Determination of the pressure at which Zn3SO2 (Imm2) attains a specified minimum direct gap

A value of the pressure is sought for which Zn3SO2 (Imm2) has a minimum direct gap of 0.602 eV, within 0.010 eV. The minimum direct gap is calculated with PBE using VASP. Calculations are available only at the settings 0, 3, 6 and 12 GPa.

The search is begun at 0 GPa, where 0.486 eV is found. The first run was made at an extreme of the available settings, and the value obtained was too low. Only the settings on one side therefore remain, and 3 GPa is taken next. It gives 0.546 eV. The last two runs, joined by a straight line, put the target at roughly 5.8 GPa. The run is made at 6 GPa, the nearest available setting, and gives 0.606 eV. The result agrees with the target, 0.602 eV, to within the tolerance. The search is therefore stopped.